Out of 12 crystals that contain gallium, I wanted one whose elastic constant C12 came to 93.46 GPa within 5.00 GPa. I ran PBEsol calculations in the unnamed plane-wave code, one candidate after another.

The formation energy of each candidate was already known from earlier calculations:

| candidate | formation energy (eV/atom) |
|---|---|
| GaInO3 (R32) | -1.736 |
| Ga2SbAsN2 (P3m1) | 0.203 |
| Zn2GaIn3O8 (R-3m) | -1.616 |
| GaInO3 (P6_3/mmc) | -1.793 |
| AlGaInSb3 (P3m1) | -0.087 |
| GaNi7P2 (I4/mmm) | -0.509 |
| GaInSb2 (R-3m) | 0.022 |
| AlGa2In3As6 (P31m) | -0.240 |
| ScGaCu2S4 (I-42m) | -0.897 |
| Sc2Ga4FeGe2 (I4/mmm) | -0.523 |
| GaCuS2 (R-3m) | -0.397 |
| Ti12GaIn2Sn (P-6m2) | -0.261 |

I relied on a trend seen in earlier results for crystals that contain gallium: a higher formation energy mostly came with a lower elastic constant C12.

First I calculated AlGa2In3As6. Its elastic constant C12 was 42.81 GPa. Since the value was too low, I went for ScGaCu2S4, with a lower formation energy of -0.897 eV/atom. It came out at 90.06 GPa. That matched the target of 93.46 GPa within the tolerance, which made this crystal the answer.